The formation energy was to come to -0.774 eV/atom, within 0.030 eV/atom, for one of 11 crystals that contain arsenic. The candidates were calculated singly with PBE+U in VASP 6.6.1. Each candidate's mean atomic mass, known beforehand, is given in the table below.

| candidate | structure | mean atomic mass (u) |
|---|---|---|
| RbFeAs3O9 | P-6c2 | 36.4 |
| KGdAsP | P2_12_12_1 | 75.6 |
| Sr2CrAs2O9 | P2_1/m | 37.2 |
| CdCo2As2O8 | Fddd | 39.1 |
| Cr2Tl2As2O7 | P1 | 59.6 |
| Mg2MnAs2O8 | P2_1/c | 29.3 |
| Ni2As2O7 | C2/m | 34.5 |
| RbMn3As5O19 | Cm | 33.2 |
| LiCrAs2O7 | C2 | 29.2 |
| CoSnAs6O18 | P1 | 35.2 |
| Ti2NiAs2O10 | P2_1/c | 31.0 |

Previous results for crystals that contain arsenic indicated that the formation energy mostly rose with the mean atomic mass, those with a higher mean atomic mass having a higher formation energy. The search followed this.

The first candidate was Sr2CrAs2O9, with a formation energy of -2.405 eV/atom. Since the value fell short of the target, KGdAsP, with its higher mean atomic mass of 75.6 u, was taken next, giving -0.773 eV/atom. The crystal sought had been found, after two runs.